## Target electron affinity in films that contain arsenic

The question is which of 11 films that contain arsenic reaches an electron affinity of 4.4 eV, with a tolerance of 0.1 eV. Candidates are calculated individually with PBEsol in VASP. Earlier calculations give the band gap for every candidate, as shown in the following table.

```
candidate           crystal structure                    film  band gap (eV)
AlGa4InAs2P4(010)                  Cm                  11.9 Å           0.77
Al2Ga3As5(11-20)                  R3m                   8.0 Å           0.94
Ga3As2P(10-10)                      –  10 Å, P at the surface           1.11
BAs(110)                  zinc blende                  16.9 Å           0.20
Ga2In2SbAs3(11-20)                R3m                   8.5 Å           0.92
In5As3P2(11-20)                   R3m                   4.2 Å           1.58
Al2Ga2InAs5(11-20)                R3m                   8.1 Å           0.99
Al2B3As5(11-20)                   R3m                   3.6 Å           1.47
Al2SbAs(11-20)                   P3m1                   6.3 Å           0.52
MgGeAs2(010)                   Pna2_1                  12.6 Å           1.04
Ga3SbAs2(100)                      C2                   6.2 Å           0.20
```

The candidates are films that contain arsenic. For such films that contain arsenic, earlier results link a larger band gap with a smaller electron affinity in most cases. The choice relies on this link.

For the first candidate, MgGeAs2(010), the electron affinity comes out as 4.2 eV. Below target. Next is AlGa4InAs2P4(010), chosen for its smaller band gap (0.77 eV), with the result 4.4 eV. With this result the target of 4.4 eV is met, and the search stops after two runs.